Among 12 crystals of space group R-3, the one with a transverse speed of sound of 2.048 km/s, within 0.100 km/s, was sought. The transverse speed of sound was calculated for one candidate at a time at the PET-OMat-S level with UPET.

For each candidate, the volume per atom obtained in earlier calculations is summarized in the table below.

```
candidate,volume per atom (Å³)
Li3SbSe3,23.422
CaMnO3,12.012
CaLi3MnAs3,19.766
FeNi3S8,14.336
MgGeO3,10.102
MgCdC2S6,19.795
ScGaB2O6,9.596
Li2TaPO6,9.117
MgSiO3,9.071
MgSnO3,11.733
Ni3PtAs8,16.782
LaPb2BiO6,17.184
```

Candidates were selected with the help of earlier results for crystals of space group R-3, which show that a larger volume per atom mostly coincides with a lower transverse speed of sound.

A value of 4.638 km/s was obtained for the first candidate, Li2TaPO6. A crystal with a larger volume per atom was required, since the result was too high. For CaLi3MnAs3, with 19.766 Å³, the calculation yielded 2.415 km/s. The result lay above the target. Accordingly, a candidate with a larger volume per atom was selected, namely MgCdC2S6 (19.795 Å³), which gave 2.451 km/s. The result for MgCdC2S6 moved away from the target, contrary to the rule of thumb, which indicates that the volume per atom is not the only factor. The search was nevertheless continued. As the value was too high, Li3SbSe3 was taken next because of its larger volume per atom of 23.422 Å³. A value of 2.114 km/s was obtained. With this value, the crystal sought was found, and no further candidates were examined.